At what biaxial strain in the (10-10) plane does the density of Mg2Pt (P6_222) come to 7.164 g/cm³, within a tolerance of 0.020 g/cm³? This is settled by calculations at the PBEsol level in VASP 6.6.1. Calculations are, however, available only at -2, -1, 0, +1 and +2 %, so the answer must be drawn from these settings alone.

Starting at 0 %, one obtains 7.243 g/cm³.

+2 % is the setting taken next. The reasoning is straightforward: the value is at present too high, and stretching a crystal usually lowers its density. At +2 % the calculation gives 7.060 g/cm³.

A linear estimate from the last two points places the target near +0.9 %, so the next run is at +1 %, the closest setting available. It gives 7.152 g/cm³.

As this is within the tolerance of the target, the search is complete, having required three runs in all.